### Screening crystals of space group P4/mmm that contain ruthenium for a target density

This search aimed to find, among 14 crystals of space group P4/mmm that contain ruthenium, one whose density came within 0.300 g/cm³ of 14.582 g/cm³. Each candidate was calculated in turn with PBE using SIESTA. The table below gives the mean atomic mass of every candidate, which was known beforehand.

| candidate | mean atomic mass (u) |
|---|---|
| TaRu | 141.01 |
| Sr2TiRuO6 | 42.02 |
| NbIrRu2 | 121.82 |
| Ba2TiRuO6 | 51.96 |
| TaRuCN | 77.01 |
| KRu2BiO6 | 54.62 |
| Nb2RuMo | 95.71 |
| TiTaRu2 | 107.74 |
| NiRuSi4 | 45.35 |
| Cr2FeRuN | 54.98 |
| NbRuPb2O6 | 70.44 |
| BaSr2Ru3O9 | 50.65 |
| TiRu2Mo | 86.49 |
| NiRuSi2 | 53.98 |

Previous results for crystals of space group P4/mmm that contain ruthenium indicated that the mean atomic mass and the density mostly rose together, with a higher mean atomic mass usually meaning a higher density. This informed the selection. The first candidate was TiRu2Mo, whose density came out as 9.704 g/cm³. The result was too low. A candidate with a higher mean atomic mass was therefore chosen, NbIrRu2 at 121.82 u, and it gave 13.573 g/cm³. From the last two results, a straight line suggested a mean atomic mass of about 131.03 u. Among those left, TaRu was nearest at 141.01 u, and its result was 14.588 g/cm³. The search therefore ended with this crystal, which came within the tolerance of the target.